Search for the pressure at which V5CN4 (R-3m) reaches a set mean nearest-neighbour distance

Using UPET 0.3.1 with PET-MAD-S 1.6, I determine at which pressure the mean nearest-neighbour distance of V5CN4 (R-3m) is 2.0310 Å, to within 0.0010 Å. I can run the calculations only at the following settings: 0, 3, 6 and 9 GPa.

The first run, at 0 GPa, gives 2.0385 Å. The last run left the value too high. Given that pressure usually brings the atoms closer together, the next setting should be 3 GPa. With it I get 2.0314 Å. The result lies within the tolerance. I end the search after two runs.